I looked for the biaxial strain in the (001) plane at which the in-plane stress of ZrCo2Si2 (I4/mmm) hits 7.29 GPa (tolerance 0.80 GPa), using PBEsol in the unnamed code. Runs are only available at -3, -1.5, +1.5 and +3 %.

A first run at -1.5 % gives -5.97 GPa. More stretching needs more tensile stress. With the current value too low, that points to +3 %, and the run there gives 8.82 GPa. The target lies between the results at -1.5 % and +3 %, so next is +1.5 %: 4.90 GPa. So the search ends without a match. Between neighbouring settings +1.5 % and +3 % the result passes 7.29 GPa, but neither is close enough. Best is +3 %, giving 8.82 GPa. Interpolating linearly, 7.29 GPa would be reached at about +2.4 %.